# Searching crystals of space group Amm2 for a target Fermi velocity

Target: a Fermi velocity of 3.189 ×10⁵ m/s, within 0.100 ×10⁵ m/s, among 12 crystals of space group Amm2. Candidates are computed one by one using PBE in FLEUR MaX-R8.1. All crystal structures had been relaxed with PBEsol before these calculations.

Candidates and their mean atomic mass, known beforehand:

```
candidate,mean atomic mass (u)
La2AuPt,167.47
Zr2NiPt,109.06
Ca2AgSn,76.68
Ca2AlSb,57.22
Ca2GaSb,67.91
Gd2SiGe,103.80
Au2BrCl,127.32
BaCdSn2,121.79
Ca2InSb,79.18
SrZrSi2,58.75
Ca2AgPb,98.81
SnPbSbCl,120.78
```

The choice is guided by earlier results for crystals of space group Amm2: where the mean atomic mass is higher, the Fermi velocity is mostly higher.

For SnPbSbCl, the first candidate, the result is 6.981 ×10⁵ m/s.

Too high. Next is Ca2AlSb, with the lower mean atomic mass of 57.22 u, giving 3.253 ×10⁵ m/s.

The search ends with Ca2AlSb: 3.253 ×10⁵ m/s, after two runs.